# Search of crystals that contain hydrogen for a wanted transverse speed of sound

Here the task is to pick, out of 10 crystals that contain hydrogen, one whose transverse speed of sound is 5.08 km/s, within 0.10 km/s. Each candidate is run separately with PBEsol in Quantum ESPRESSO. Already known for every crystal is the mean atomic mass, given in the table below.

| candidate | structure | mean atomic mass (u) |
|---|---|---|
| BaCaLi2H6 | Fm-3m | 20 |
| CsHF2 | I4/mcm | 43 |
| Ba2HN | R-3m | 72 |
| Na4HF3 | Pm-3m | 19 |
| CaGaSiH | P3m1 | 35 |
| Cs2PtH6 | Fm-3m | 52 |
| Ti3NbH8 | Pm-3m | 20 |
| MgH2 | Pnma | 9 |
| BaHF | half-Heusler | 52 |
| Li2HF | C2/m | 8 |

For crystals that contain hydrogen, earlier results suggest that a higher mean atomic mass usually comes with a lower transverse speed of sound, so the choice follows that trend. For Ti3NbH8, the first candidate, the calculation gives 1.40 km/s. Since the result is below the target, I picked Li2HF, with a lower mean atomic mass of 8 u, and got 5.12 km/s. It falls within the tolerance, so the crystal has been found.